To find which of 9 crystals of space group Amm2 came to a mean nearest-neighbour distance of 2.670 Å, within 0.030 Å, candidates were calculated singly in GPAW 26.7.0 with PBEsol.

The mean atomic mass was already known for each candidate and is listed below.

```json
[
  {"candidate": "NbTlF8", "mean atomic mass (u)": 44.93},
  {"candidate": "Cu3AgPt2", "mean atomic mass (u)": 114.78},
  {"candidate": "Zr3HfSi8", "mean atomic mass (u)": 56.40},
  {"candidate": "Ca2ZrTiO6", "mean atomic mass (u)": 31.52},
  {"candidate": "Cu3SbS4", "mean atomic mass (u)": 55.08},
  {"candidate": "Ga3InSb3As", "mean atomic mass (u)": 95.52},
  {"candidate": "AlGa3SbAs3", "mean atomic mass (u)": 72.83},
  {"candidate": "Ga3InSb4", "mean atomic mass (u)": 101.38},
  {"candidate": "Si3Ge2PbC2", "mean atomic mass (u)": 57.59}
]
```

The search was guided by a trend seen earlier for crystals of space group Amm2: where the mean atomic mass was higher, the mean nearest-neighbour distance was mostly larger as well.

For the first candidate, Ga3InSb3As, the result was 2.611 Å. Since the value fell short of the target, the next candidate was Ga3InSb4, with a higher mean atomic mass of 101.38 u. Its result was 2.667 Å. With this result the crystal sought was found, and no further candidates were calculated.